Using UPET with PET-OMAD-S, several runs were made to find the share of Cs replaced by Rb at which CsF (rock salt) has a mean nearest-neighbour distance of 2.8529 Å, allowing a difference of 0.0080 Å. Calculations can only be carried out at the following settings: 0, 25, 50, 75 and 100 %.

The first run, at 50 %, gives 2.8940 Å.

The value is above the target. Since a single run does not show the direction, a second run at 0 % is needed, and it gives 2.9729 Å.

The last two results suggest, using a straight line, that the target lies at about 76 %. The run at 75 %, the nearest available setting, gives 2.8563 Å.

This is within the tolerance of the target, so the search ends here.

For reference, the runs described so far are summarised below in the order in which they were done.

```
share replaced (%)  mean nearest-neighbour distance (Å)
50                                               2.8940
0                                                2.9729
75                                               2.8563
```